# The biaxial strain in the (100) plane that gives Al8NiCuMo2 (P4/mmm) a chosen volume per atom

For Al8NiCuMo2 (P4/mmm), the volume per atom depends on biaxial strain in the (100) plane. The aim is a value of 16.812 Å³, within 0.030 Å³. The calculations are done with PET-MAD-S 1.6 in UPET 0.3.1. The settings at which a calculation may be performed are restricted to -3.6, -2.4, -1.2 and 0 %.

The search begins at 0 %. There the value is 17.173 Å³. So far the result was too high. It is known that stretching a crystal usually gives it more volume. That pointed to -2.4 % as the next setting. The run gave 16.814 Å³. This is within the tolerance. The search ends here.